**Finding the pressure that gives Sc2InN3 (Immm) the wanted minimum optical phonon frequency**

For Sc2InN3 (Immm), we look for the pressure at which the minimum optical phonon frequency comes to 149.11 cm⁻¹, allowing 0.50 cm⁻¹ either way. We use PET-MAD-S 1.6 in UPET for each calculation. The available settings are 0, 2, 4 and 6 GPa, and runs can only be done at these values.

The calculation at 4 GPa comes first and gives 156.07 cm⁻¹.

The result is too high, but a single run does not show which way to move. A second run at 0 GPa gives 149.00 cm⁻¹.

This result is within the tolerance, and we are done after two runs.